Calculations with PET-OMAD-S+D3(BJ) in UPET 0.3.1 are used to find the pressure at which the mean nearest-neighbour distance of SrCaTiSnO6 (Pmmm) equals 2.067 Å within 0.002 Å. Runs are restricted to 0, 2.5, 5, 7.5 and 10 GPa, and the search is confined to these settings.

A first run at 0 GPa yields 2.102 Å.

It is known that pressure usually brings the atoms closer together. Because the current value is too high, the next run used 5 GPa and obtained 2.083 Å.

A linear estimate puts the target at roughly 9.2 GPa, so the next run is at 10 GPa, the closest setting. It gives 2.066 Å.

That result is within the tolerance, and the search stops after three runs.